At which thickness of a film with (001) faces does the electron affinity of MgO (rock salt) reach 1.81 eV, to within 0.02 eV? We answer this with PBE calculations in VASP. Only the settings 4.3, 6.4, 8.5 and 10.6 Å are available for runs.

The first run, at 8.5 Å, gives 1.71 eV. This is too low, and one run does not tell us which way to go. A second run at 4.3 Å gives 1.97 eV. The target lies between the results at 4.3 Å and 8.5 Å, so we try 6.4 Å, which lies between them. It gives 1.81 eV. The result lies within the tolerance, and the search is done after three runs.